Looking for a target maximum zone-centre phonon frequency without LO shift among crystals that contain caesium

Which of these 13 crystals that contain caesium has a maximum zone-centre phonon frequency without LO shift of 553.46 cm⁻¹, within 20.00 cm⁻¹? We'll check them one by one, using PET-OMat-S in UPET 0.3.1.

Here is what earlier calculations give for the volume per atom of each candidate.

\begin{tabular}{lr}
\hline
candidate & volume per atom (Å³) \\
\hline
CsGeBr3 (Pnma) & 36.4 \\
CsY2AsC (P4mm) & 34.9 \\
CsYCr2O6 (P4/mmm) & 12.1 \\
CsMg4P3 (P4/mmm) & 25.6 \\
Cs4SnPbSe6 (Cm) & 43.6 \\
CsBaI3 (cubic perovskite) & 62.6 \\
Cs2GePbCl6 (P4/mmm) & 34.3 \\
Cs3NaH4 (Pmmm) & 28.7 \\
Cs2GePbI6 (P4/mmm) & 48.1 \\
CsCu3S2 (C2/m) & 19.8 \\
Cs2GePbBr6 (P4/mmm) & 39.6 \\
CsAu (CsCl type) & 41.8 \\
Cs2SnI4Br2 (Imm2) & 46.4 \\
\hline
\end{tabular}

Earlier results for crystals that contain caesium show a pattern. Those with a larger volume per atom mostly have a lower maximum zone-centre phonon frequency without LO shift. We use that to pick the next candidate.

For Cs2GePbI6, the maximum zone-centre phonon frequency without LO shift is 110.01 cm⁻¹. That's our starting point.

Below target. Next is CsCu3S2, whose volume per atom is smaller, at 19.8 Å³. We get 311.60 cm⁻¹.

That's below the target. We go for a smaller volume per atom: CsYCr2O6, with 12.1 Å³. Result: 556.17 cm⁻¹.

That matches 553.46 cm⁻¹. This is the one. It took three runs.